Progress on adjusting biaxial strain in the (001) plane to bring the volume per atom of Hf4Co7Ge6 (Im-3m) to a target value

We want to find the biaxial strain in the (001) plane at which the volume per atom of Hf4Co7Ge6 (Im-3m) comes to 13.87 Å³, to within 0.04 Å³, using PET-MAD-S 1.6 calculations in UPET 0.3.1. We can run the calculation at -4.5, -3, -1.5 and 0 %, but not at settings between these values.

A first run at -1.5 % yields 13.58 Å³. Our current value was too low. Physics helps here: stretching a crystal usually gives it more volume. That fixes the side of the next setting, 0 %, and the run there gave 13.85 Å³. That result falls inside the tolerance, and the search ends after two runs.